Let us find the share of W replaced by Nb at which WSeS (C2/m) reaches a lattice parameter a of 25.153 Å, to within 0.020 Å. We try settings one at a time, calculating each with the unnamed plane-wave code at the PBE+D3(BJ) level. For this exercise, a calculation can be done at 0, 37.5, 62.5, 75 and 100 %, but not in between or beyond these values.

Run one is at 62.5 % and yields 25.200 Å. Too high so far. To see which way the value moves, we make a second run at 75 %, which gives 25.157 Å. We are done. At 75 % the result is 25.157 Å, close enough to the target of 25.153 Å, after two runs in total.